We determine, with PBE+D3(BJ) in GPAW, the pressure at which Al2Ga6TeSe7 (P3m1) attains a volume per atom of 23.93 Å³ to within 0.20 Å³. Calculations are available only at 0, 2, 4 and 8 GPa.

Starting at 0 GPa gives 25.23 Å³. The result so far is too high. Given that pressure lowers the volume per atom, 2 GPa is run next and yields 23.87 Å³. This meets the target of 23.93 Å³ within tolerance, ending the search after two runs. By interpolation, the value 23.93 Å³ itself corresponds to about 1.91 GPa.